### Reaching a target volume per atom in Ru7B3 (P6_3mc) by adjusting the biaxial strain in the (10-10) plane

The question is at which biaxial strain in the (10-10) plane the volume per atom of Ru7B3 (P6_3mc) reaches 11.52 Å³, within 0.03 Å³. Calculations with PET-MAD-S 1.6 in UPET are used to answer it. No settings other than -2, -1, 0, +1 and +2 % can be run.

A first run at 0 % gives 11.34 Å³. The value so far is too low. It is known that stretching a crystal usually gives it more volume. The next run therefore uses +1 %, which gives 11.46 Å³. The last change brought the value closer without reaching the target. A further step to +2 % gives 11.59 Å³. The settings +1 % and +2 % are neighbours, and their results enclose the target of 11.52 Å³. Both fall outside the tolerance. Of the two, +1 % is closer, with 11.46 Å³. The target would be reached at about +1.5 % on a straight line between them.